Target: formation energy equal to -0.214 eV/atom within 0.050 eV/atom, among 14 crystals that contain titanium. Method PET-MAD-S 1.6, code UPET 0.3.1, one candidate per run.

For reference, here is the mean nearest-neighbour distance of every candidate, taken from earlier calculations:

<table>
<tr><th>candidate</th><th>mean nearest-neighbour distance (Å)</th></tr>
<tr><td>TiSnSe4 (Imma)</td><td>2.599</td></tr>
<tr><td>TiZnBr6 (R-3)</td><td>2.534</td></tr>
<tr><td>HfTi2MoN4 (I-4m2)</td><td>2.122</td></tr>
<tr><td>TiNbSi2 (P4/mmm)</td><td>2.545</td></tr>
<tr><td>Ti2GeC (P6_3/mmc)</td><td>2.277</td></tr>
<tr><td>HfTiVN3 (P-3m1)</td><td>2.129</td></tr>
<tr><td>Ti4Si3Ge (P2/m)</td><td>2.604</td></tr>
<tr><td>Hf2TiN3 (I4/mmm)</td><td>2.178</td></tr>
<tr><td>Hf2TiTaNbC5 (Imm2)</td><td>2.225</td></tr>
<tr><td>Ti2AlRu (P3m1)</td><td>2.612</td></tr>
<tr><td>TiWCN (Pmm2)</td><td>2.157</td></tr>
<tr><td>Ti3TaAl2N2 (P3m1)</td><td>2.275</td></tr>
<tr><td>TiSn3TeS7 (R3m)</td><td>2.535</td></tr>
<tr><td>MgTi11Si8 (P4/m)</td><td>2.501</td></tr>
</table>

Previous results for crystals that contain titanium say that a larger mean nearest-neighbour distance mostly means a higher formation energy, at least within this group. The search relies on that.

TiZnBr6 first: -1.245 eV/atom. The result is too low. Ti2AlRu, whose mean nearest-neighbour distance is 2.612 Å and so larger, gives -0.241 eV/atom. This crystal meets the target within the tolerance. Total: two runs.